The question is at which pressure the bulk modulus of ZnSe (wurtzite) comes to 68 GPa, within 1 GPa. It was answered by calculations with PET-OMAD-S using UPET 0.3.1. No settings other than 0, 1, 2, 3 and 4 GPa can be used in the calculations.

Initially, a value of 64 GPa was obtained at 0 GPa. Since the first run, at the outermost setting, gave too low a value, only one direction was left open. Accordingly, 1 GPa was examined next, and 68 GPa was obtained. This lies within the tolerance, and the search was ended after two runs.